We search for the strain along [001] under uniaxial stress at which the density of AlCuAgPt (Pmmm) reaches 10.986 g/cm³ within 0.007 g/cm³, computing each run with PBE in VASP. The setup permits runs at 0, +1.2, +2.4 and +3.6 %. No intermediate or further settings enter the calculation.

We start at +2.4 % and obtain 10.933 g/cm³. The current value is too low. Since stretching a crystal usually lowers its density, the search moves to +1.2 %, which gives 10.982 g/cm³. With this result inside the tolerance around the target of 10.986 g/cm³, the search concludes after two runs.